For Ni3PdSiGe (Pmma), the pressure that brings the lattice parameter b to 3.692 Å within 0.001 Å was sought through calculations with PBE in VASP. Only the values 0, 1.5, 3, 4.5 and 6 GPa can be sampled in the calculations.

The calculation at 0 GPa, the first of the series, gave 3.697 Å. Because pressure usually shortens the lattice parameters, a value that is too high indicates on which side the next setting should lie. Accordingly, 1.5 GPa was tried, with a result of 3.691 Å.

As this falls within the tolerance, no further settings were examined. By interpolation between the runs, a value of exactly 3.692 Å would be reached at about 1.25 GPa.